Exercise: find the biaxial strain in the (010) plane for which the mean nearest-neighbour distance of Si2N2O (Cmc2_1) equals 1.6966 Å to within 0.0020 Å. We use PBE, as implemented in Quantum ESPRESSO. Only the settings -3, -1.5, 0, +1.5 and +3 % are available for the calculations.

Step 1: run at 0 %. The value is 1.6775 Å. The value so far is too low. We know that stretching a crystal usually moves its atoms apart. This tells us which side to search. The next setting is +3 %, and it gives 1.6966 Å. The tolerance is met. The search took two runs.